Out of 12 crystals that contain tin, we want one whose band gap comes to 5.1 eV, with a tolerance of 0.2 eV. The band gap is computed with HSE06 in VASP 6.6.1, one candidate after another. All structures used here were first relaxed with PBEsol. The following table gives the known mean atomic mass for each candidate.

```
candidate              mean atomic mass (u)
Ti2SnPbO6 (Fm-3m)                      51.8
TiSn2O6 (C222)                         42.4
SnC (zinc blende)                      65.4
ZnSi2SnO7 (C2)                         32.0
ZnSnSb2 (I-42d)                       106.9
SnO2 (Pbca)                            50.2
HfNiSn (half-Heusler)                 118.6
Si4GeSn (I-4m2)                        50.6
Sn3Te2S2 (P-1)                         96.5
Ge3SnSe8 (C2)                          80.7
SrAl2SnO6 (R32)                        35.6
BaSrTiSnO6 (Pmmm)                      48.8
```

Earlier results for crystals that contain tin show that those with a higher mean atomic mass mostly have a smaller band gap. We use this to guide the choice. For SrAl2SnO6, the first crystal we try, the result is 2.1 eV. Too low. We pick ZnSi2SnO7, whose mean atomic mass is lower at 32.0 u, and obtain 5.0 eV. That matches the target within the tolerance, and the search ends with this crystal.